The objective is to find, among 15 films with (100) faces that contain ruthenium, a crystal whose maximum atomic spin moment is 2.8 μB within 0.1 μB. Each candidate is calculated separately with PBE in VASP. Values of the density of states near the Fermi level from earlier calculations are available for all candidates and are tabulated below.

```
candidate	crystal structure	film	DOS within 0.2 eV of the Fermi level (states/eV per atom)
CoRuSi2(100)	P2_1	9.2 Å	0.5
Fe7Ru2C3(100)	–	8 Å, Ru at the surface	0.9
FeCo5Ru(100)	–	8 Å, Ru at the surface	1.3
Fe2Ru(100)	Fmmm	4.3 Å	1.7
Al2CoCuRu2(100)	Cmmm	4.1 Å	1.1
TiRuO4(100)	Cmmm	6.5 Å	0.4
CoIrRu(100)	Imm2	4.0 Å	1.6
PtRuO4(100)	Cmmm	12.9 Å	0.6
Co2PdRuSi4(100)	–	9 Å, Pd at the surface	0.6
Ni2PtRu(100)	–	9 Å, Ru at the surface	1.7
Pd2Pt2Ru(100)	–	8 Å, Ru at the surface	1.6
CoNi3PtRu(100)	–	13 Å, Ru at the surface	1.4
ErNiRuSi2(100)	I-4m2	4.0 Å	1.5
Ru3W3Se2O10(100)	–	10 Å, Se at the surface	0.5
Co2PtRuSi4(100)	–	9 Å, Pt at the surface	0.6
```

For films with (100) faces that contain ruthenium, earlier results indicate that the maximum atomic spin moment is mostly larger where the density of states near the Fermi level is higher. This trend is used to select the next candidate. For Co2PdRuSi4(100), the first candidate, the calculated maximum atomic spin moment is 0.5 μB. The result lies below the target, so Fe2Ru(100) is taken next because of its higher density of states near the Fermi level of 1.7 states/eV per atom. It gives 2.9 μB. This is the crystal in question, and no further candidates are examined.